Among 11 crystals of space group C2 that contain phosphorus, one with a Young's modulus of 289 GPa, within 8 GPa, is sought. Calculations use PBE in the unnamed plane-wave code, one candidate per run.

For each candidate, the formation energy is available from earlier calculations. The values are as follows.

| candidate | formation energy (eV/atom) |
|---|---|
| Al5In3As2P6 | -0.4477 |
| Al2AsP | -0.5577 |
| Zn2Ge2AsP3 | -0.2116 |
| Ga3In2P5 | -0.3454 |
| Cd2Sn2As3P | -0.1305 |
| Ta4AsP3 | -0.8442 |
| Al7InAs2P6 | -0.5449 |
| TaNb3P4 | -1.0239 |
| Ga6SbAs2P3 | -0.3246 |
| Ga6Sb2AsP3 | -0.2715 |
| Ta4As3P | -0.6345 |

For crystals of space group C2 that contain phosphorus, earlier results link a higher formation energy to a lower Young's modulus in most cases. This trend guides which candidate comes next.

The search starts with Al2AsP: Young's modulus is 109 GPa. To raise the value, TaNb3P4 (formation energy -1.0239 eV/atom, so lower) is tried: 291 GPa. The target is met within the tolerance, and this crystal ends the search.